Let's find which of 9 crystals that contain gallium reaches a minimum direct gap of 2.992 eV, within 0.080 eV. The minimum direct gap of each candidate comes from r2SCAN+rVV10 in VASP, one at a time. Earlier calculations give us the mean nearest-neighbour distance for each candidate. They are collected here:

```
candidate        mean nearest-neighbour distance (Å)
YAl4GaN6 (P3m1)                               1.9196
Y6ScGaN8 (P2/m)                               2.3502
YScGaN3 (Imm2)                                2.1987
AlGa2BN4 (P3m1)                               1.7704
Ga2HgTe4 (I-4)                                2.6609
GaAlSb2 (P-4m2)                               2.6570
GaSe (R3m)                                    2.4461
VGaC2 (P6_3mc)                                1.9119
Ga2AsP (P-4m2)                                2.3873
```

Among crystals that contain gallium, a larger mean nearest-neighbour distance has mostly gone with a smaller minimum direct gap in earlier results, so we can use the mean nearest-neighbour distance as a guide.

The first candidate is Y6ScGaN8, which gives 0.723 eV. Too low. We go to a smaller mean nearest-neighbour distance and take AlGa2BN4, whose mean nearest-neighbour distance is 1.7704 Å. That gives 3.062 eV. So this crystal is the match, and the search ends after two runs.